## Tuning the volume per atom of AlGaIn2S6 (P-6m2) by pressure

Calculations with MACE-MPA-0+D3(BJ) in MACE 0.3.16 are used to find the pressure at which the volume per atom of AlGaIn2S6 (P-6m2) comes to 20.24 Å³, to within 0.04 Å³. Calculations are available only at 0, 1, 2 and 4 GPa.

Initially, a run is made at 2 GPa. It returns 20.17 Å³. So far the result is too low. It is known that pressure lowers the volume per atom. The search therefore moves to 0 GPa, and the result there is 20.59 Å³. As the target falls between the values obtained at 0 GPa and 2 GPa, an intermediate run is made at 1 GPa. The result is 20.37 Å³. The results for 1 GPa and 2 GPa, two neighbouring settings, enclose the target of 20.24 Å³, and no setting between them is available. Neither result is within the tolerance. The closer one is 2 GPa, with 20.17 Å³, and a straight-line estimate reaches the target at about 1.7 GPa.